The aim was to find which of 13 crystals of three elements had an effective hole mass of 0.44 mₑ, within 0.06 mₑ. The effective hole mass was calculated for one candidate at a time with PBEsol+D3(BJ) in SIESTA. Earlier calculations had already given the band gap of every candidate. These values are listed below.

| candidate | structure | band gap (eV) |
|---|---|---|
| In4Se3S | P3m1 | 0.5 |
| Cd4HgSe5 | I-4m2 | 0.3 |
| AlGa3P4 | I-42m | 1.5 |
| CdH2O2 | P-3m1 | 1.5 |
| Na4SnO3 | Cc | 1.9 |
| Al5As2P3 | I-4m2 | 1.3 |
| Ga3AlAs4 | I-42m | 1.0 |
| CdCO3 | R-3c | 2.9 |
| Ca4Te3Se | Pm-3m | 1.5 |
| KLaTe2 | R-3m | 1.3 |
| Na5Li3Te4 | P-43m | 2.6 |
| Ga3AlN4 | I-42m | 2.5 |
| Mg5ZnO6 | Cmmm | 2.9 |

The choice was guided by earlier results for crystals of three elements, in which a larger band gap mostly went with a larger effective hole mass. For Ga3AlAs4, the first candidate, the effective hole mass came out as 0.14 mₑ. The value was below the target. A larger band gap was needed, and AlGa3P4, at 1.5 eV, gave 0.25 mₑ. A linear estimate from the last two results pointed to a band gap of about 2.4 eV. The nearest remaining candidate was Ga3AlN4 (2.5 eV), which gave 0.48 mₑ. The crystal sought had been found, after three runs.